The task is to find the share of P replaced by As that brings the mean nearest-neighbour distance of InP (zinc blende) to 2.5890 Å, within 0.0040 Å, with r2SCAN calculations in VASP 6.6.1. No settings other than 0, 25, 50, 75 and 100 % were accessible to the calculations.

The first run, at 0 %, gives 2.5566 Å. The first run, at the extreme end of the available settings, gives a value below the target, so only the settings on one side remain. The next is 25 %, which gives 2.5721 Å.

A linear estimate from the last two runs puts the target near 52 %. The closest setting available is 50 %, which gives 2.5869 Å. This falls within the tolerance, which concludes the search.